For GaSb (zinc blende), the share of Sb replaced by P is changed until the heat capacity at 300 K comes to 23.3 J/(K·mol of atoms), within 0.1 J/(K·mol of atoms). Method: PET-OMAD-S. Program: UPET. Runs are available only at 0, 25, 50, 75 and 100 %.

The first run is at 100 %. It gives 22.0 J/(K·mol of atoms). Since the first value was too low and came from an end setting, the search can only move one way. It moves to 75 %, which gives 22.6 J/(K·mol of atoms).

A linear estimate from the last two runs puts the target at about 46 %. The next run is at 50 %, the nearest setting. Result: 23.1 J/(K·mol of atoms). The value moved the right way, not far enough. Going on to 25 % gives 23.6 J/(K·mol of atoms). Neither 25 % nor 50 % gives a result within the tolerance, though 23.3 J/(K·mol of atoms) lies between the two. The best available is 50 %, which gives 23.1 J/(K·mol of atoms). Interpolating linearly gives about 40 % for the target.